The question is which biaxial strain in the (0001) plane gives InAgAsCl (P3m1) an in-plane stress of -0.8 GPa, within 0.2 GPa. It was answered by calculations with r2SCAN+rVV10 in VASP 6.6.1. Calculations are available only at the following settings: -2, -1, +1 and +2 %.

The search begins at +1 %, which gives 0.8 GPa.

The value so far is too high. Since more stretching needs more tensile stress, the next setting to try is -2 %, which gives -1.7 GPa.

A straight line through the last two runs reaches the target at about -0.9 %. The nearest available setting is -1 %, which gives -0.9 GPa.

That meets the target within the tolerance, which ends the search after three runs.